Matching a prescribed elastic constant C11 within a set of crystals of the CsCl type

Among 11 crystals of the CsCl type, the aim is to find one with an elastic constant C11 of 167.62 GPa, within 8.00 GPa, calculating one candidate at a time with PBEsol in GPAW.

For each candidate, the mean nearest-neighbour distance is already known from earlier calculations and is given in the following table.

```
candidate  mean nearest-neighbour distance (Å)
CaHg                                     3.229
BaHg                                     3.558
HfRu                                     2.780
LaCd                                     3.342
MgRh                                     2.675
ZnRh                                     2.581
HfAu                                     2.913
TiNi                                     2.573
SrHg                                     3.405
InNi                                     2.682
TiNb                                     2.791
```

Within crystals of the CsCl type, earlier results show that the elastic constant C11 is mostly lower where the mean nearest-neighbour distance is larger. This tendency guides the selection.

First, SrHg is calculated, giving an elastic constant C11 of 50.13 GPa. With the value too low, TiNb follows, having a smaller mean nearest-neighbour distance of 2.791 Å. It gives 174.34 GPa. With this result inside the tolerance, the search among crystals ends after two runs.